Here we want to know what biaxial strain in the (0001) plane brings the in-plane stress of SiC (R3m) to 9.9 GPa, within a tolerance of 1.0 GPa. Each step is a calculation with MACE-MPA-0 using MACE 0.3.16. You cannot pick any value you like here. Runs are possible at -2.4, -1.2, +1.2 and +2.4 %, and at no other settings.

As a first run, we take -1.2 %. This gives -7.1 GPa. So far the value is too low. Since more stretching needs more tensile stress, the next setting should lie on the side this points to, so we try +1.2 %. It gives 6.6 GPa. Right direction, not far enough. So the next setting is +2.4 %, and the result is 12.7 GPa. Here no available setting hits the target. Between +1.2 % and +2.4 %, two neighbours, the results fall on either side of 9.9 GPa, and both miss the tolerance. The nearest result comes from +2.4 %: 12.7 GPa. A straight-line estimate puts the target at about +1.8 %.